## Searching crystals of space group Cmmm for a target Fermi velocity

This memo tracks a search through 12 crystals of space group Cmmm for a Fermi velocity of 5.59 ×10⁵ m/s, within 0.40 ×10⁵ m/s. Each candidate is run separately with PBEsol in GPAW.

From earlier calculations, the candidates have the following values of volume per atom:

| candidate | volume per atom (Å³) |
|---|---|
| CuRu | 12.819 |
| MgW | 16.631 |
| Fe3Pd | 12.480 |
| AlIn | 21.418 |
| RhRu | 13.873 |
| Fe2PdPt | 13.378 |
| InAg | 20.228 |
| GaAg | 16.869 |
| AlAg | 16.552 |
| Co3Pd | 11.687 |
| AlW | 15.106 |
| Fe2NiPt | 12.303 |

For crystals of space group Cmmm, earlier results point to a trend: the volume per atom and the Fermi velocity mostly rise together. So a larger volume per atom suggests a higher Fermi velocity, and we pick accordingly.

We start with InAg. Its Fermi velocity is 12.01 ×10⁵ m/s. That is too high, so we move to a crystal with a smaller volume per atom: AlW, at 15.106 Å³. It gives 6.81 ×10⁵ m/s. A straight line through the last two results puts the target at a volume per atom of about 13.904 Å³. Of the crystals left, RhRu comes nearest, at 13.873 Å³, and it gives 3.96 ×10⁵ m/s. Summary of where the search ended: after three runs, the results and the guiding rule point to a volume per atom between 13.873 Å³ and 15.106 Å³. None of the candidates we have not yet tried sits in that window. For reference, the nearest value we found was 6.81 ×10⁵ m/s, for AlW.